**Finding the thickness of a film with (100) faces that gives VW (Cmmm) its target mean nearest-neighbour distance**

This memo tracks a search: for VW (Cmmm), what thickness of a film with (100) faces brings the mean nearest-neighbour distance to 2.53 Å within 0.01 Å? Each run uses PET-OMAD-S in UPET 0.3.1. The choice is restricted to the settings we can actually run, which are 6.2, 7.7, 9.3 and 10.8 Å.

Starting point: 7.7 Å, which gives 2.55 Å. That is too high, and one run does not show which way to move, so the second run goes at 9.3 Å. It gives 2.56 Å. The last step went the wrong way, so the next run is on the other side, at 6.2 Å. It gives 2.53 Å. Close enough to the target of 2.53 Å, so we are done after three runs.